The aim was to find the pressure at which the lattice parameter a of GaIn2BN4 (Cm) reached 11.967 Å, within 0.004 Å. This was answered with PBE calculations in SIESTA. Only the settings 0, 2, 4 and 6 GPa were available for the runs.

A first run at 4 GPa gave 11.939 Å.

The value so far was too low. Since pressure usually shortens the lattice parameters, the next run used 2 GPa, which gave 11.966 Å. This was close enough to 11.967 Å, and the search was closed after two runs.